The task is to find, among 10 crystals that contain zirconium, one whose elastic constant C13 is 171 GPa within 7 GPa. Candidates are calculated one by one with MACE-MPA-0, using MACE 0.3.16. Values of the volume per atom, known from earlier calculations, are available for all candidates and are gathered below.

| candidate | volume per atom (Å³) |
|---|---|
| ZrNbSnO6 (P3m1) | 11.6 |
| Zr3HfV2N6 (P-3m1) | 11.3 |
| ZrGe5Sn4 (R3m) | 29.3 |
| ZrHfO4 (R-3m) | 11.2 |
| La4Zr2SiO12 (R-3) | 13.0 |
| ZrTaN2 (P-6m2) | 11.4 |
| ZrTiCrN3 (P3m1) | 10.0 |
| ZrNbWN3 (I4mm) | 11.4 |
| ZrAg2WS6 (R3) | 20.7 |
| ZrHfGeSnO8 (I-4) | 11.3 |

Previous results for crystals that contain zirconium indicate that a larger volume per atom mostly comes with a lower elastic constant C13. Candidates are chosen with this in mind.

The first candidate is ZrHfGeSnO8, whose elastic constant C13 comes out at 120 GPa.

Below the target as it is, this result calls for a crystal with a smaller volume per atom. The choice falls on ZrTiCrN3, with 10.0 Å³, which gives 173 GPa.

Since this falls within the tolerance, the search is complete and this crystal is the answer.